The question was which of 9 crystals that contain nitrogen had a band gap of 2.795 eV, within 0.200 eV. It was answered by PBEsol calculations in GPAW with local orbitals, one candidate after another. The structures used here had first been relaxed with PBE.

The table below gives the known mean atomic mass of each candidate.

| candidate | structure | mean atomic mass (u) |
|---|---|---|
| BaTeCNCl | P2_1/m | 65.28 |
| Ta2CN | Pmmm | 96.98 |
| Ta2CN | P4/nmm | 96.98 |
| Al3AsPN | P3m1 | 33.47 |
| BaCNClO | P2_1/m | 42.96 |
| Si5GeN8 | Pm | 23.22 |
| Si3Ge3N8 | C2 | 29.59 |
| In3AsPN | P3m1 | 77.39 |
| Si2N2O | Cmc2_1 | 20.04 |

For crystals that contain nitrogen, earlier results indicated that the band gap is mostly smaller where the mean atomic mass is higher. This was used to pick candidates.

The search started from Si2N2O, which gave 4.988 eV. This was too high, so a crystal with a higher mean atomic mass came next: BaCNClO, with a mean atomic mass of 42.96 u. It gave 5.223 eV. Against expectation from the mean atomic mass, the result for BaCNClO moved away from the target. The search continued with other candidates. Being too high, this pointed to a crystal with a higher mean atomic mass. The choice was In3AsPN, with 77.39 u, and it gave 0.000 eV. The straight line through the two latest results met the target at a mean atomic mass of about 58.97 u, and BaTeCNCl, at 65.28 u, was the nearest candidate left. It gave 2.660 eV. This crystal met the target of 2.795 eV and was therefore the one sought.